Of 10 crystals of space group P-6m2, one was sought with a net spin moment per atom of 0.970 μB, within 0.070 μB. The net spin moment per atom was calculated candidate by candidate, using WC in Quantum ESPRESSO. Geometry: relaxed with PBE prior to the calculations recorded here. The density of states near the Fermi level of each candidate was already known from earlier calculations:

\begin{tabular}{lr}
\hline
candidate & DOS within 0.2 eV of the Fermi level (states/eV per atom) \\
\hline
Co3Pd & 1.030 \\
Fe3Pd & 1.188 \\
Cr6CoCu & 1.506 \\
FeCo3 & 0.976 \\
CoCuAg2 & 0.786 \\
V6CoCu & 1.530 \\
Ti6CoCu & 1.376 \\
MnCo3 & 1.339 \\
Ni3Pd & 2.124 \\
AlCo3 & 0.784 \\
\hline
\end{tabular}

The next candidate was chosen using earlier results for crystals of space group P-6m2, in which a higher density of states near the Fermi level mostly came with a smaller net spin moment per atom.

Started with Co3Pd, which gave 1.380 μB. The last result was above the target. Next was Fe3Pd, chosen for its higher density of states near the Fermi level of 1.188 states/eV per atom, and it gave 2.136 μB. The result for Fe3Pd moved away from the target, against the rule of thumb, so the density of states near the Fermi level was not all that counted. The search went on. Since the value was too high, the next candidate needed a higher density of states near the Fermi level. V6CoCu, at 1.530 states/eV per atom, was run and gave 0.116 μB. Fitting a straight line to the last two results pointed to a density of states near the Fermi level of about 1.385 states/eV per atom. Next was Ti6CoCu, with 1.376 states/eV per atom, the nearest available. Result: 0.000 μB. For Ti6CoCu, the result moved away from the target, against the expected trend. The density of states near the Fermi level alone did not settle it. The search was continued. To bring the value up toward the target, a lower density of states near the Fermi level was tried: MnCo3, at 1.339 states/eV per atom, which gave 0.914 μB. That matched the target of 0.970 μB within the tolerance, and the search among crystals stopped here.